Finding the biaxial strain in the (11-20) plane that gives ZrMoN2 (P-3m1) a desired mean nearest-neighbour distance

Here the question is at which biaxial strain in the (11-20) plane the mean nearest-neighbour distance of ZrMoN2 (P-3m1) comes to 2.2207 Å (within 0.0020 Å). Calculations with PBEsol in VASP provide the answer. Runs are available at -1.5, 0, +1.5 and +3 % and at no other settings.

At 0 %, the starting point, the result is 2.2073 Å.
The value so far is too low. Since stretching a crystal usually moves its atoms apart, the next run moved to +3 %, which gave 2.2344 Å.
A straight line through the last two runs reaches the target at about +1.5 %. The nearest available setting is +1.5 %, which gives 2.2205 Å.
That result lies within the tolerance, and no further runs were needed. The search took three runs in total.

All of the runs described above are summarised in the following table, in chronological order.

```json
[
  {"strain (%)": 0, "mean nearest-neighbour distance (Å)": 2.2073},
  {"strain (%)": 3, "mean nearest-neighbour distance (Å)": 2.2344},
  {"strain (%)": 1.5, "mean nearest-neighbour distance (Å)": 2.2205}
]
```